# Finding the share of As replaced by P at which NbAsO4 (Pna2_1) reaches a wanted lattice parameter c

At which share of As replaced by P does the lattice parameter c of NbAsO4 (Pna2_1) reach 11.748 Å, within 0.004 Å? We answer this with PBEsol calculations in VASP. Runs can be performed at 0, 25, 50, 75 and 100 %, but not at any intermediate setting.

A first run at 25 % gives 11.788 Å. This is too high, and one run does not show which way to go, so we try 75 %, which gives 11.750 Å. This is within the tolerance, so the search ends here after two runs.